Among 11 crystals of space group P6_3/mmc, one with an elastic constant C13 of 84 GPa to within 3 GPa is sought. Candidates are calculated one after another, using PBE in CP2K 2026.2.

The candidates and their volume per atom, known from earlier calculations, are as follows.

| candidate | volume per atom (Å³) |
|---|---|
| Ba3BiP | 43.462 |
| C | 5.736 |
| NaLiS2 | 20.189 |
| Ti2AlN | 13.238 |
| Hf2SN2 | 14.181 |
| LaLuO3 | 16.495 |
| Cu | 12.186 |
| LiNbBr3 | 33.991 |
| LiNbCl3 | 28.958 |
| LaMoGe3 | 20.433 |
| Ba3BiAs | 45.038 |

Earlier results show that for crystals of space group P6_3/mmc the elastic constant C13 is mostly lower when the volume per atom is larger. The choice of candidates follows this trend.

For the first candidate, LaMoGe3, the elastic constant C13 comes out as 58 GPa. This is below the target, so a crystal with a smaller volume per atom is taken next: Cu, with a volume per atom of 12.186 Å³. It gives 86 GPa. This lies within the tolerance, which identifies this crystal as the one sought.